### Searching crystals that contain tin for a wanted formation energy

Using SevenNet-0 in SevenNet, we calculate the formation energy of 13 crystals that contain tin one at a time until one comes to -0.75 eV/atom, within 0.09 eV/atom. For each candidate, the volume per atom is available from previous calculations and is listed below.

```
candidate    structure  volume per atom (Å³)
TiSnSe4           Imma                 25.62
SrSn3Te4         Pm-3m                 35.25
SiGeSn2N4         Pma2                 13.80
Ni4Ag5Sn3         P3m1                 16.57
TaSn2SbO6         I4/m                 14.68
Zr2SnPbO6       P4/mmm                 14.83
Ti2SiSnO8        I-4m2                 11.12
HfSn3O8          P-42m                 11.82
HgSnTeSe          Ima2                 29.97
SnSiO4              P2                 16.53
TiSnPb2Se6        Pmm2                 30.08
HfTi2Ni3Sn3       Imm2                 18.08
Ti3SnPb2O9       P-3m1                 12.47
```

To choose the next candidate, we rely on a trend seen in earlier results for crystals that contain tin: a larger volume per atom mostly comes with a higher formation energy. SrSn3Te4 goes first, with a formation energy of -0.65 eV/atom. The result is above the target, so we pick a crystal with a smaller volume per atom. TiSnPb2Se6, at 30.08 Å³, gives -0.58 eV/atom. The rule of thumb fails for TiSnPb2Se6, whose result lies further from the target. So the volume per atom is not all that counts. We continue. To bring the result down, we choose HgSnTeSe, whose volume per atom is smaller at 29.97 Å³. The calculation gives -0.18 eV/atom. With HgSnTeSe, the result went away from the target, contrary to the rule of thumb. Clearly the volume per atom is not the whole story, but we continue. To bring the result down, we choose TiSnSe4, whose volume per atom is smaller at 25.62 Å³. The calculation gives -0.77 eV/atom. Its value matches the target of -0.75 eV/atom within the tolerance, so this is the crystal the search was meant to find.